This section determines the thickness of a film with (110) faces required for InAgSe2 (I-42d) to reach a band gap of 1.182 eV within 0.030 eV. All runs were performed in the unnamed code at the r2SCAN+D3(BJ)-ATM level. Runs can be carried out at 6.4, 8.6, 10.7 and 12.9 Å and at no other settings.

The first run, at 6.4 Å, gave 1.751 eV. The first run was made at the extreme end of the available settings, and its result was too high. Only settings on one side therefore remain, and 8.6 Å was taken next. It gave 1.454 eV. The change was in the right direction but insufficient, and 10.7 Å was therefore tried next, yielding 1.346 eV. The last step went in the right direction but not far enough, so the next run was made further on, at 12.9 Å. It gave 1.189 eV. The target of 1.182 eV is thereby met within the tolerance, and the search was stopped.